# Search over biaxial strain in its plane for a specified mean nearest-neighbour distance of Hf3Te2Se2S2 (single layer)

The aim is to find the biaxial strain in its plane that brings the mean nearest-neighbour distance of Hf3Te2Se2S2 (single layer) to 2.608 Å, within a tolerance of 0.001 Å. The calculations are carried out with PBEsol in VASP. No settings other than -1, -0.5, 0, +0.5 and +1 % could be computed in this series.

At 0 %, the result was 2.611 Å.

The present result is too high, and because stretching a crystal usually moves its atoms apart, the appropriate side of the range is clear. The next run, at -0.5 %, returned 2.608 Å.

This result falls within the accepted tolerance around the target of 2.608 Å. No further setting was tested.